For Li2SnPb (P4/mmm), I searched for the strain along [110] under uniaxial stress that sets its maximum zone-centre phonon frequency without LO shift to 317 cm⁻¹, within 1 cm⁻¹, using vdW-DF-cx in SIESTA 5.4.2. Only the following settings could be computed: -3, -1.5, 0, +1.5 and +3 %.

I started at 0 % and got 305 cm⁻¹. The value is below the target. With only one point I cannot yet tell the direction, so my second run is at -3 %, giving 284 cm⁻¹. Drawing a straight line through the last two results, I expect the target near +1.7 %. I ran the closest available setting, +1.5 %, and got 314 cm⁻¹. That step went the right way but not far enough, so I went further, to +3 %. It gives 317 cm⁻¹. That is close enough to the target of 317 cm⁻¹, so the search ends after four runs.